Goal: find the thickness of a film with (110) faces at which Li3Sb (Fm-3m) has a minimum direct gap of 0.538 eV within 0.020 eV, using PBEsol calculations in GPAW. Sampling is restricted to 4.6, 6.9, 9.2 and 11.5 Å, with nothing in between.

A first calculation at 11.5 Å returns 0.873 eV. Starting from an extreme setting gave a value that was too high. That leaves settings on one side only, and 9.2 Å comes next, with a result of 0.871 eV.

That step went the right way but not far enough, so 6.9 Å is next. It gives 0.620 eV. Still short of the target, so the search continues to 4.6 Å: 0.525 eV. The target of 0.538 eV is met within the tolerance, and the search is complete after four runs.